Which of 13 crystals of two elements has an elastic constant C33 of 307.4 GPa, give or take 20.0 GPa? To answer this, we calculate the elastic constant C33 of one candidate after another, using r2SCAN in the unnamed code. The table below lists the mean nearest-neighbour distance of every candidate, taken from earlier calculations.

| candidate | structure | mean nearest-neighbour distance (Å) |
|---|---|---|
| Co7Ni2 | P-31m | 2.46 |
| Ni2Ir7 | P-31m | 2.63 |
| NiSe | NiAs type | 2.49 |
| Rh2O3 | R-3c | 2.03 |
| Nb3S4 | P6_3/m | 2.48 |
| SrGe4 | I4/mmm | 2.79 |
| Na2Se | P6_3/mmc | 2.94 |
| SnO2 | rutile | 2.06 |
| TaAl3 | I4/mmm | 2.71 |
| NbAs | WC type | 2.63 |
| ZnTe | R3m | 2.65 |
| AlCu2 | I4/mmm | 2.52 |
| MnB | I4_1/amd | 1.99 |

Earlier results for crystals of two elements show that those with a larger mean nearest-neighbour distance mostly have a lower elastic constant C33, and we use this to guide the choice of candidates.

Our first choice is NbAs. Its elastic constant C33 is 352.8 GPa.

Since we are above the target, the next candidate should have a larger mean nearest-neighbour distance. We choose TaAl3, whose mean nearest-neighbour distance is 2.71 Å, and get 302.0 GPa.

With this result the search is over, because this crystal is the one being sought.